This section determines the biaxial strain in the (001) plane at which the volume per atom of HfNiMo (Imma) equals 15.44 Å³ to within 0.01 Å³, using PBEsol calculations in GPAW. The available runs are restricted to -1.5, -1, -0.5 and 0 %, and no intermediate settings can be computed.

The first run, at 0 %, gives 15.50 Å³.

The current value is too high. It is known that stretching a crystal usually gives it more volume. The search therefore moves to -0.5 %, which yields 15.43 Å³.

Since this is within the tolerance, the search terminates here, having required two runs.

From interpolation between the calculated points, a value of exactly 15.44 Å³ corresponds to about -0.429 %.